Biaxial strain in the (010) plane and the mean nearest-neighbour distance of Ti2NbGe6 (C222)

At which biaxial strain in the (010) plane does the mean nearest-neighbour distance of Ti2NbGe6 (C222) reach 2.63 Å, within 0.01 Å? Calculations with PET-OMat-S in UPET answer this. We can compute results at -3, -2, -1 and 0 %, and at no other setting.

The search begins at -3 %, with a result of 2.61 Å.

The current result is too low. Because stretching a crystal usually moves its atoms apart, the search turned to -2 %, which gave 2.63 Å. This is close enough to the target of 2.63 Å. The search stops here.